## Finding a crystal with a target minimum direct gap among crystals of space group P3m1

The question is which of 13 crystals of space group P3m1 has a minimum direct gap of 3.428 eV, within 0.100 eV. The minimum direct gap was calculated for one candidate at a time, with r2SCANh in VASP. Before these calculations, the structures were relaxed with a different method, PBEsol.

Below, the candidates are listed with their mean atomic mass, known in advance.

| candidate | mean atomic mass (u) |
|---|---|
| ZnCd2Se3 | 88 |
| Al2SbAs | 63 |
| ScAlInN3 | 38 |
| ZnHgS2 | 83 |
| AlB3N4 | 14 |
| Al2GaN3 | 28 |
| MgZnPI | 62 |
| MgZnBiI | 106 |
| Zn2Hg2SeS3 | 88 |
| Al2GaAsP2 | 43 |
| Ga3AlN4 | 37 |
| YScAlN3 | 34 |
| GaInN2 | 53 |

The choice of the next candidate is guided by earlier results for crystals of space group P3m1, in which a higher mean atomic mass mostly coincided with a smaller minimum direct gap. The calculation for Zn2Hg2SeS3, the first candidate, gives 0.702 eV. Too low, so Al2GaAsP2 was next, as its mean atomic mass of 43 u is lower. The result was 2.715 eV. A linear estimate from the last two points places the target near a mean atomic mass of 27 u. The closest remaining candidate is Al2GaN3, at 28 u, which yielded 4.264 eV. A linear estimate from the last two results points to a mean atomic mass near 36 u. The closest remaining candidate is Ga3AlN4, at 37 u, which gives 3.545 eV. Draw a straight line through the last two points. It reaches the target at a mean atomic mass of roughly 38 u. ScAlInN3, at 38 u, is the closest match left. It gives 3.467 eV. The result agrees with 3.428 eV, which identifies this crystal as the one sought.